Screening of films with (11-20) faces by surface energy

Among 11 films with (11-20) faces, a crystal with a surface energy within 0.10 J/m² of 0.68 J/m² is sought. Each candidate is calculated in turn with LDA, using the unnamed code. The mean nearest-neighbour distance of each candidate, known from earlier calculations, is listed below.

| candidate | crystal structure | film | mean nearest-neighbour distance (Å) |
|---|---|---|---|
| MoN(11-20) | P6_3/mmc | 7.0 Å | 2.074 |
| GaInSbAs(11-20) | R3m | 8.5 Å | 2.538 |
| In3AsP2(11-20) | P3m1 | 8.3 Å | 2.518 |
| Si3GeSnC3(11-20) | P3m1 | 5.0 Å | 1.911 |
| HfTiTaN3(11-20) | P3m1 | 6.1 Å | 2.033 |
| BN(11-20) | wurtzite | 6.4 Å | 1.479 |
| WMo2C3(11-20) | P-6m2 | 7.2 Å | 2.093 |
| TaNbC2(11-20) | P-6m2 | 3.7 Å | 2.042 |
| ZnCdTeSe(11-20) | R3m | 6.3 Å | 2.490 |
| Ga3AsP2(11-20) | P3m1 | 3.9 Å | 2.287 |
| NaNbO3(11-20) | R3c | 5.4 Å | 1.947 |

Among films with (11-20) faces, a larger mean nearest-neighbour distance has mostly gone with a lower surface energy in earlier results, and the search uses this as a guide.

1. For the first candidate, TaNbC2(11-20), the surface energy comes out as 2.53 J/m².
2. The value is too high, so we turn to In3AsP2(11-20), whose mean nearest-neighbour distance is larger at 2.518 Å. Its result is 0.71 J/m².

This crystal meets the target of 0.68 J/m² within the tolerance, and the search stops.